## Locating a chosen shear modulus within crystals that contain aluminium

Which of 13 crystals that contain aluminium has a shear modulus of 43 GPa, within 4 GPa? To answer this, I calculated the shear modulus of one candidate after another with PET-OMat-S in UPET.

Earlier calculations provide the formation energy for each candidate, as listed in the following table.

\begin{tabular}{lrr}
\hline
candidate & structure & formation energy (eV/atom) \\
\hline
Al2GaInSb4 & P-4m2 & -0.13 \\
Al3In3As4P2 & Cm & -0.35 \\
Mn4Al5Co & P4/mmm & -0.36 \\
AlGa4P5 & R3m & -0.46 \\
AlIn5P2N4 & Cm & -0.10 \\
Al6CoAg4Pt & P4/mmm & -0.27 \\
Al2Ga2InN5 & R3m & -0.71 \\
Al4InN5 & R-3m & -0.87 \\
Sc5AlInN7 & Cm & -1.49 \\
TaAl2W3Mo2 & C2 & -0.11 \\
Al4GaIn3 & Pm & 0.12 \\
TiAl2Pt & P4/mmm & -0.69 \\
ScAl5N6 & R3 & -1.47 \\
\hline
\end{tabular}

In earlier results for crystals that contain aluminium, the ones whose formation energy is higher mostly have a shear modulus that is lower. This trend, which I apply only within crystals that contain aluminium, guided the choice.

The first candidate is Mn4Al5Co, whose shear modulus comes out as 91 GPa. Since the result exceeds the target, the next candidate has a higher formation energy. I took Al4GaIn3 (0.12 eV/atom) and obtained 8 GPa. Drawing a straight line through the two most recent results gives a formation energy of roughly −0.08 eV/atom. I therefore calculated AlIn5P2N4 (−0.10 eV/atom), the nearest candidate left, and obtained 43 GPa. This crystal is therefore the one I was looking for.